The question is which of 12 crystals that contain fluorine comes within 0.3 Å³ of a volume per atom of 8.2 Å³. Calculations with PET-OMat-S in UPET 0.3.1 check one candidate at a time. The following list shows the mean atomic mass, known for all candidates.

```
candidate     structure  mean atomic mass (u)
BaZnF4             R-3m                    46
Sr2Ti2Sb2OF2     I4/mmm                    63
KCrF3              C2/m                    30
ZrNiF6            Fm-3m                    33
CaCoF4             Cmmm                    29
RbKCo2F6          Fm-3m                    36
LiF           rock salt                    13
Cs2NaMnF6         Fm-3m                    46
CaMnI2F2           R-3m                    64
MnCuF4             Cmmm                    32
Rb2InCuF6         Fm-3m                    46
CaHF             P4_222                    20
```

Earlier results for crystals that contain fluorine show a trend: the mean atomic masses and volumes per atom mostly rise together. This trend steers the choice of the next candidate.

The search begins with KCrF3, whose volume per atom is 15.5 Å³. The result exceeds the target. We move to a lower mean atomic mass and pick LiF (13 u), which gives 8.4 Å³. This is the crystal sought. The search takes two runs in all.